The question is this. Which of 12 crystals of space group P-3m1 has a shear modulus of 108 GPa, within 6 GPa? The shear modulus is calculated for one candidate at a time, with PET-OMat-S in UPET 0.3.1. We begin with known results. Earlier calculations provide the mean nearest-neighbour distance of each candidate, as listed below.

| candidate | mean nearest-neighbour distance (Å) |
|---|---|
| Ti3Fe6Sn2C | 2.3031 |
| Mn3ZnTe4 | 2.8547 |
| CrCuTe2 | 2.7839 |
| HfTi2C2N | 2.1906 |
| Mn3CdTe4 | 2.8901 |
| Mn3HgTe4 | 2.8845 |
| Hf4BS2N | 2.3962 |
| Al6Co2NiIr3 | 2.5486 |
| KIrS2 | 2.6122 |
| Hf2TiC3 | 2.2633 |
| Al6Co3Ni2Ag | 2.4731 |
| ZrCrN2 | 2.1762 |

For crystals of space group P-3m1, earlier results indicate that the mean nearest-neighbour distance and the shear modulus tend to move in opposite directions. This informs which candidate to try. The starting candidate is Mn3ZnTe4. The value obtained is 12 GPa. Too low. We move to a smaller mean nearest-neighbour distance and select Hf4BS2N, with 2.3962 Å. There the value is 105 GPa. This crystal meets the requirement, and the search ends.